Dependence of the strain normal to the plane of La2Zn3Ni4Ge3 (P6/mmm) on biaxial strain in the (0001) plane

The search described here concerns the biaxial strain in the (0001) plane at which the strain normal to the plane of La2Zn3Ni4Ge3 (P6/mmm) attains 1.929 %, allowing a deviation of 0.200 %. It relies on calculations with PBEsol, run in VASP. Only the settings -2.4, -1.2, +1.2 and +2.4 % are accessible to calculation.

The first run, at +1.2 %, gives −1.130 %. It is known that a crystal that is stretched in a plane usually gets thinner across it. As the value at this stage is too low, the search proceeds to −1.2 %, which gives 0.974 %. According to a linear estimate from the last two runs, the target lies at about −2.3 %. The calculation is carried out at −2.4 %, the nearest available setting, and produces 1.950 %. This value lies within the tolerance, and the search concludes.